### Which of the silicon vacancies in crystals that contain nitrogen has the wanted defect formation energy?

The goal is a defect formation energy of 11.799 eV, within 0.090 eV. There are 8 silicon vacancies in crystals that contain nitrogen to choose from, and each is calculated with r2SCAN in VASP only when needed.

The table below lists the maximum shift of a host atom of every candidate, taken from earlier calculations.

| candidate | crystal structure | defect | max. shift of a host atom (Å) |
|---|---|---|---|
| BaSi6N8O | Imm2 | Si vacancy (next to 3 N and 1 O), cell of 31 atoms | 0.19 |
| Si3Ge3N8 | P31c | Si vacancy, cell of 27 atoms | 0.31 |
| ZrSi5N8 | I-4 | Si vacancy (site 1 of 2), cell of 27 atoms | 0.85 |
| Mg2SiGeN4 | I-4 | Si vacancy, cell of 39 atoms | 0.36 |
| BeSiN2 | I-42d | Si vacancy, cell of 31 atoms | 0.65 |
| Si3GeSn2N8 | Pm | Si vacancy (site 2 of 3), cell of 27 atoms | 0.43 |
| Si2N2O | Cmc2_1 | Si vacancy, cell of 29 atoms | 0.36 |
| Zn4Si3GeN8 | P1 | Si vacancy (site 2 of 3), cell of 31 atoms | 0.33 |

In earlier results for silicon vacancies in crystals that contain nitrogen, crystals with a larger maximum shift of a host atom mostly show a lower defect formation energy. That is the rule used here to select candidates. We start with the Si vacancy in ZrSi5N8. Its defect formation energy comes out as 8.020 eV. That is too low, so the next candidate should have a smaller maximum shift of a host atom: the Si vacancy in Zn4Si3GeN8, with 0.33 Å. It gives 10.879 eV. Since the result is too low, we pick a crystal with a smaller maximum shift of a host atom, namely the Si vacancy in BaSi6N8O (0.19 Å), and get 11.956 eV. With the value above the target, the Si vacancy in Si3Ge3N8 is chosen for its larger maximum shift of a host atom of 0.31 Å. It yields 11.682 eV. Here the search comes to an end without finding a suitable crystal. Based on the results and on the rule used to choose candidates, a maximum shift of a host atom between 0.19 Å and 0.31 Å would be needed, but none of the untried candidates has one. For reference, the closest result was for the Si vacancy in Si3Ge3N8, at 11.682 eV.